The task is to find the strain along [110] under uniaxial stress that gives NaAu2 (cubic Laves) a density of 11.687 g/cm³ within 0.006 g/cm³. Each run is a PET-OMAD-S calculation in UPET 0.3.1. Only -1.5, -0.75, 0, +0.75 and +1.5 % are available as settings for the runs.

The first run is at −1.5 % and gives 11.755 g/cm³. So far the value is too high. The next setting follows from the fact that stretching a crystal usually lowers its density, which points to 0 %. Its result is 11.691 g/cm³. This is close enough to 11.687 g/cm³, and the search ends after two runs.